Screening crystals of space group P2_1 for a given effective hole mass

We search 9 crystals of space group P2_1 for an effective hole mass of 0.564 mₑ, within 0.080 mₑ. Each candidate is calculated in turn with PBE in VASP. The table below gives the band gap of every candidate. These values come from earlier calculations.

```
candidate  band gap (eV)
YScAlN3             2.21
Hf2AsBrO2           1.17
Cs2GaBSe6           1.67
TaVO4               0.37
Co2SbAsS2           0.48
SiCO4               5.82
InBiF4              3.10
HfSiN2O             3.63
Mg2SiGeN4           3.30
```

Among crystals of space group P2_1, earlier results link a larger band gap to a larger effective hole mass in most cases. This guides the search. The first candidate is Mg2SiGeN4. Its effective hole mass comes out at 1.637 mₑ. This is too high. So a crystal with a smaller band gap is next: Hf2AsBrO2, with a band gap of 1.17 eV. It gives 0.609 mₑ. This meets the target of 0.564 mₑ, so the search ends here.